There are 11 sheets that contain bromine to choose from, and the one wanted has an in-plane Young's modulus of 38.87 N/m, to within 2.00 N/m. Its in-plane Young's modulus is found by calculations with PET-OMAD-S in UPET, done for one candidate after another. The following table shows the mean nearest-neighbour distance of the candidates, which is known from earlier calculations.

| candidate | mean nearest-neighbour distance (Å) |
|---|---|
| Cd2PbBr6 | 2.81 |
| PbBrF | 2.73 |
| PbBr2 | 3.03 |
| CdPb2Br6 | 2.84 |
| Pb2BrN | 2.45 |
| Ge2BrN | 2.17 |
| CdBr2 | 2.77 |
| Sn2BrN | 2.37 |
| Zn2PBr | 2.35 |
| HfBrN | 2.36 |
| LiAlBr4 | 2.51 |

For sheets that contain bromine, previous calculations suggest that a larger mean nearest-neighbour distance usually goes together with a smaller value of the in-plane Young's modulus. The search made use of this trend.

The first candidate is Zn2PBr, and its in-plane Young's modulus comes out as 53.03 N/m. The value is too high. The next choice is therefore LiAlBr4, which has a larger mean nearest-neighbour distance of 2.51 Å, and its result is 27.66 N/m. A straight line through the two latest results points to a mean nearest-neighbour distance near 2.44 Å. The remaining candidate closest to this is Pb2BrN (2.45 Å). The calculation yields 37.70 N/m. Since this lies within the tolerance, this crystal is the one being searched for.